For Co3IrSi4 (R3), the task is to tune the strain along [0001] under uniaxial stress until the minimum optical phonon frequency is 146.8 cm⁻¹ to within 0.6 cm⁻¹. The calculations were done with r2SCAN in the unnamed plane-wave code. The calculations can only be done at -1, 0, +1 and +2 %. Any answer has to come from that set.

First run: +1 %, giving 142.5 cm⁻¹. Too low. With only one point it isn't clear which way to move, so I tried -1 % next and got 150.4 cm⁻¹. A straight line through the last two runs hits the target at about -0.1 %. The nearest setting available is 0 %, which gives 146.5 cm⁻¹. That sits within the tolerance of the target, so no further runs are needed. Total: three runs.